Calculations with PET-OMAD-S in UPET 0.3.1 determine which pressure brings the isotopically pure lattice thermal conductivity at 300 K of KNbO3 (R3m) to 9.90 W/(m K), within 0.10 W/(m K). Only the settings 0, 2, 4 and 6 GPa are accessible to the calculations.

The search starts at 0 GPa, which gives 8.77 W/(m K). The first run used the outermost setting and gave a value that is too low. Only settings on one side remain, so the next run uses 2 GPa. It gives 9.47 W/(m K). The last two runs define a straight line that meets the target at about 3.2 GPa. At 4 GPa, the nearest setting available, the result is 10.15 W/(m K). Between 2 GPa and 4 GPa there is no further setting, and the target of 9.90 W/(m K) lies between their two results. Neither result is within the tolerance. The best available result is 10.15 W/(m K) for 4 GPa. A straight line through both results crosses 9.90 W/(m K) at about 3.3 GPa.